Goal: a mean nearest-neighbour distance of 2.5981 Å ± 0.0009 Å for In5AsP4 (Imm2), by varying the strain along [010] under uniaxial stress. Calculations: PBE, VASP. The search is restricted to the settings -3, -1.5, 0, +1.5 and +3 %.

First, at -3 %, the result is 2.5699 Å. Value too low. Since stretching a crystal usually moves its atoms apart, next: -1.5 %, giving 2.5789 Å. A linear estimate puts the target at about +1.7 %, so +1.5 % is next and gives 2.5958 Å. The trend is right but too small, so +3 % follows and gives 2.5981 Å. The result is close enough to 2.5981 Å, so the search is complete after four runs.